In this part we want to find the biaxial strain in the (001) plane at which the volume per atom of K2PtCl6 (Fm-3m) reaches 25.67 Å³, within 0.04 Å³. To answer this we ran calculations with r2SCAN in VASP. The calculations could be done at -2.25, -1.5, -0.75 and 0 % only.

We started at -0.75 % and got 25.75 Å³. So far the value is too high. We know that stretching a crystal usually gives it more volume, so the next step was -2.25 %, which gave 25.30 Å³. With the target between the values at -2.25 % and -0.75 %, the obvious next step is -1.5 %, which lies in between: 25.53 Å³. In the end no setting worked. The settings -1.5 % and -0.75 % are neighbours, and 25.67 Å³ falls between their results, yet both miss the tolerance. The nearest is -0.75 %, giving 25.75 Å³, and a linear interpolation puts the target at roughly -1.02 %.